A search of films that contain indium for a specified surface energy

Among 14 films that contain indium, we look for a surface energy of 0.277 J/m², within 0.040 J/m², by computing one candidate at a time with PBE in VASP.

Earlier calculations give the following values of mean nearest-neighbour distance for the candidates.

| candidate | crystal structure | film | mean nearest-neighbour distance (Å) |
|---|---|---|---|
| MgIn2N2(11-20) | R-3m | 5.0 Å | 2.121 |
| InB2Sb3(100) | Imm2 | 5.9 Å | 2.383 |
| ZrInCuBi(100) | P4/nmm | 4.2 Å | 2.757 |
| YInN2(110) | P4/mmm | 4.8 Å | 2.295 |
| Al2InAs2P(100) | Imm2 | 8.2 Å | 2.447 |
| In2SbAs(11-20) | P3m1 | 9.0 Å | 2.706 |
| Al3In(110) | Pmmm | 4.8 Å | 2.912 |
| InSbTe3(010) | Cc | 8.2 Å | 2.801 |
| GaIn2SbAs2(010) | Imm2 | 6.5 Å | 2.602 |
| GaInAsP(11-20) | P3m1 | 8.3 Å | 2.437 |
| Sc4InN5(110) | I4/mmm | 6.8 Å | 2.214 |
| YSc2In2N5(100) | C2/m | 14.2 Å | 2.227 |
| InCuSe2(110) | I-42d | 4.1 Å | 2.458 |
| InAuSn(11-20) | P3m1 | 7.5 Å | 2.784 |

The choice of candidates follows a trend seen in earlier results for films that contain indium. In these, a larger mean nearest-neighbour distance usually comes with a lower surface energy.

For YInN2(110), the first candidate, the calculation gives 0.765 J/m².

A larger mean nearest-neighbour distance should lower the result, so we calculate InCuSe2(110), with 2.458 Å, and find 0.263 J/m².

This crystal fulfils the criterion, which concludes the search.